**Picking a crystal from crystals of space group F-43m by its maximum zone-centre phonon frequency without LO shift**

Which of these 11 crystals of space group F-43m has a maximum zone-centre phonon frequency without LO shift of 314.34 cm⁻¹, within 30.00 cm⁻¹? I calculated the maximum zone-centre phonon frequency without LO shift with MACE-MPA-0 in MACE 0.3.16, one candidate at a time.

The table below lists the mean atomic mass of each candidate, which was already known.

\begin{tabular}{lr}
\hline
candidate & mean atomic mass (u) \\
\hline
LiAlPtSn & 86.93 \\
TaAlNiAg & 93.62 \\
KLaHfBiO6 & 66.15 \\
CoNi2Sn & 73.76 \\
Au4PbBi & 200.68 \\
NaHfTiBiO6 & 55.43 \\
InFeAgPd & 96.24 \\
K2ZrNiO4 & 36.51 \\
Ag2PdSn & 110.22 \\
BaNaCePO6 & 42.74 \\
TiCo4W & 77.91 \\
\hline
\end{tabular}

The choice follows a trend seen earlier among crystals of space group F-43m, where a higher mean atomic mass mostly goes with a lower maximum zone-centre phonon frequency without LO shift. I began with TaAlNiAg and got 248.50 cm⁻¹. Below the target, so I went to a lower mean atomic mass. LiAlPtSn (86.93 u) gives 308.31 cm⁻¹. That matches the target of 314.34 cm⁻¹ within the tolerance, so this crystal is the one, found after two runs.